The share of Zn replaced by Mg at which ZnTe (zinc blende) reaches a target band gap

The aim is to find the share of Zn replaced by Mg that gives ZnTe (zinc blende) a band gap of 2.342 eV, to within 0.060 eV. We run calculations with PBEsol in VASP to find it. The runs are limited to 0, 25, 50, 75 and 100 %.

The first result, at 0 %, is 1.236 eV. The search started at one end of the range, and the result was too low. That leaves only the settings on one side. I chose 50 % for the next run. The result was 1.528 eV.

The last change was in the right direction. It was not enough, so we go on to 100 %. This gives 2.345 eV. This is within the tolerance, and the search is finished.

The table below lists all runs in the order they were made.

```
share replaced (%)  band gap (eV)
0                           1.236
50                          1.528
100                         2.345
```